## Picking out one of the crystals of space group I-4 by its band gap

Target: a band gap of 1.44 eV, within 0.10 eV, among 9 crystals of space group I-4. Each candidate is calculated separately with PBEsol in SIESTA. The crystal structures were relaxed with r2SCAN beforehand.

The mean atomic mass is already known for each candidate:

| candidate | mean atomic mass (u) |
|---|---|
| Ga2HgS4 | 67 |
| SrCaNbGaO6 | 39 |
| Si4Ge5Sn | 59 |
| Zr2SiGeO8 | 34 |
| Al2HgS4 | 55 |
| SrCaGaSbO6 | 42 |
| ZrHfGe2O8 | 45 |
| In2HgS4 | 80 |
| CuAg2AsS4 | 60 |

Past results on crystals of space group I-4 point one way. A higher mean atomic mass usually comes with a smaller band gap, and that helps decide what to try.

I started with CuAg2AsS4, which gives a band gap of 0.36 eV.

The result is below the target, so the next candidate should have a lower mean atomic mass. ZrHfGe2O8 has 45 u and comes out at 3.96 eV.

A linear estimate from the two most recent results suggests a mean atomic mass of approximately 56 u. The nearest remaining candidate is Al2HgS4, with 55 u, which yields 2.23 eV.

A straight line through the last two results puts the target at a mean atomic mass of about 60 u. Among the remaining candidates, Si4Ge5Sn comes nearest, at 59 u. It gives 0.58 eV.

Nothing found after four runs. The goal was 1.44 eV, and the results point to a mean atomic mass somewhere between 55 u and 59 u. No candidate left to try sits in that range. The nearest value came from Al2HgS4, with 2.23 eV.